Searching crystals that contain germanium for a target minimum direct gap

Which of 13 crystals that contain germanium reaches a minimum direct gap of 0.64 eV, within 0.10 eV? We answer by computing candidates in turn with rev-vdW-DF2 in Quantum ESPRESSO. For each candidate, the volume per atom is known from previous calculations. These values are shown below.

```
candidate     structure  volume per atom (Å³)
GeP                C2/m                  20.7
GeS                 R3m                  20.4
GeSnBi2Te5          R3m                  33.1
Ge4TeSeS2            Cm                  23.6
ScGeBi3Se7         P3m1                  26.9
GeBr4             P-43m                  35.6
GeSnS2           Pmn2_1                  22.7
GeBi2Sb2Se7       P-3m1                  27.1
GeBi2Sb2Te7        P3m1                  32.6
GeO              Pmn2_1                  16.0
GeSe                R3m                  23.1
TlGeF3           P2_1/m                  19.7
GeF2         P2_12_12_1                  15.8
```

Previous results on crystals that contain germanium indicate that the minimum direct gap is mostly smaller where the volume per atom is larger. The search relies on this trend.

1. Our first candidate, GeO, yields 1.93 eV.
2. Since the value is above the target, we try GeSnS2, with a larger volume per atom of 22.7 Å³. This gives 1.15 eV.
3. A linear estimate from the last two results suggests a volume per atom near 27.1 Å³. The closest remaining candidate is GeBi2Sb2Se7, with 27.1 Å³. Its result is 0.16 eV.
4. Fitting a straight line to the last two results gives a volume per atom of about 25.0 Å³. Of the candidates left, Ge4TeSeS2 lies closest with 23.6 Å³. The calculation returns 0.91 eV.
5. This exceeds the target. The next candidate has a larger volume per atom. We choose ScGeBi3Se7, with 26.9 Å³, which yields 0.62 eV.

The search is complete after five runs, as this crystal meets the target within the tolerance.